Search among point defects in crystals that contain silicon for a chosen substitution energy

We searched 12 point defects in crystals that contain silicon for one with a substitution energy of −0.91 eV, to within 0.09 eV. Candidates were calculated one after the other with PET-OMAD-S in UPET. Below, the candidates are listed together with their change in volume per atom from earlier calculations.

```
candidate  crystal structure                                                               defect  change in volume (%)
Si3GeC4                 P3m1                                            B-doped, cell of 32 atoms                  1.38
TaNb2SiC4               P3m1                                            N-doped, cell of 32 atoms                 −0.58
Si3Ge                     R3                                           Ga-doped, cell of 24 atoms                  0.27
ZrPtSi2               Pmn2_1                                           Ir-doped, cell of 32 atoms                 −0.19
SnGeSiC                  R3m                                            N-doped, cell of 28 atoms                  0.19
PdSi                    Pnma                                           Al-doped, cell of 32 atoms                  0.22
Si9Ge5                   R3m                                           As-doped, cell of 42 atoms                  0.12
Si5Ge3                  Pmm2  Bi-doped, +1.5% biaxial strain in the (001) plane, cell of 32 atoms                  1.47
Si5Ge6Sn                Pmm2                                           Sb-doped, cell of 24 atoms                  2.17
Si5Ge5SnC                 Pm                                           Al-doped, cell of 24 atoms                  0.56
TiTaSi4                 F222                                           Zr-doped, cell of 36 atoms                  1.31
HfSiC2                   R3m                                           Ga-doped, cell of 48 atoms                  0.64
```

Among point defects in crystals that contain silicon, a larger change in volume per atom mostly goes with a higher substitution energy, according to earlier results. This guides which candidate to try next.

1. Starting with Zr-doped TiTaSi4, we obtain a substitution energy of 0.21 eV.
2. Since the result is too high, we moved to a smaller change in volume per atom and calculated Al-doped Si5Ge5SnC (0.56 %), obtaining −0.92 eV.

With this result, the crystal is identified after two runs.